The goal is to find, among 14 crystals that contain silicon, one with a mean nearest-neighbour distance of 2.544 Å to within 0.030 Å. We compute the mean nearest-neighbour distance candidate by candidate, using PBEsol in GPAW. Each candidate comes with a known mean atomic mass:

```
candidate             mean atomic mass (u)
WSi2 (P6_222)                        80.00
ZrSi5Ge5C (Cm)                       50.57
Si3Ge7 (Imm2)                        59.27
CdSiN2 (P3m1)                        42.13
Ti3Co2PtSi2Ge (Amm2)                 65.04
ScSi (Cmcm)                          36.52
SiGe4C (Cm)                          55.10
VFeSi (half-Heusler)                 44.96
ZrSiGe2O8 (Cmmm)                     32.71
Ti4Ni4Si3Ge (Pm)                     48.59
CoRuSi2 (P4/mmm)                     54.04
SiGe (P2_1/m)                        50.36
Ta2Si3Ge (C2)                        86.46
Mg3ZnSi4O12 (C2)                     22.13
```

Because earlier results for crystals that contain silicon show a higher mean atomic mass mostly paired with a larger mean nearest-neighbour distance, the mean atomic mass guides which candidate to try.

Starting with ZrSiGe2O8, we get a mean nearest-neighbour distance of 1.870 Å. This undershoots. The search turns to WSi2, whose mean atomic mass is higher at 80.00 u. The result is 2.565 Å. Here we have it: this crystal is the one we wanted.